Question: which of 13 crystals that contain silver reaches a longitudinal speed of sound of 4.744 km/s, within 0.070 km/s? I answer it one calculation at a time, with PET-OMat-S in UPET 0.3.1.

Each candidate's volume per atom, taken from earlier calculations, is shown below.

```
candidate    structure  volume per atom (Å³)
Zn3Ga2Ag3         Pmm2                  16.6
Mg2CoAg         P4/mmm                  16.1
InAg6Sn           Pmm2                  19.8
In3Ni6CuAg2      P-6m2                  16.2
AgMo              Cmmm                  16.4
Co2Cu4Ag          C2/m                  12.5
Rb3Ag3As2         R-3m                  31.8
Na4Ag5P3           P-1                  32.9
NiAgAu2Sn2        Cmcm                  20.0
TaAg5             C2/m                  17.7
GaAgTe2          P-4m2                  31.8
Ag3Au2Pt            C2                  17.3
Ag3Mo5            C2/m                  16.4
```

For crystals that contain silver, I know from earlier results that the longitudinal speed of sound is mostly lower when the volume per atom is larger. I pick candidates accordingly.

First candidate: NiAgAu2Sn2. Result: 2.845 km/s. Below target. The next choice is Co2Cu4Ag, with a smaller volume per atom of 12.5 Å³, giving 4.746 km/s. This is the crystal I was looking for.